Calculations with GFN1-xTB, run in tblite, were used to find the strain along [11-20] under uniaxial stress that brings the uniaxial stress of Si7SnC8 (P3m1) to 10.4 GPa, allowing a deviation of 1.0 GPa. For this question the available runs cover -3, -1.5, +1.5 and +3 % only.

A first calculation at -3 % returns -11.0 GPa. So far the result is too low. It is known that more stretching needs more tensile stress, so -1.5 % is the natural next step, and it gives -5.4 GPa. A linear estimate from the last two results puts the target near +2.7 %, so the next run is at +3 %, the closest setting available, and gives 9.9 GPa. This result lies within the tolerance, and the search ends.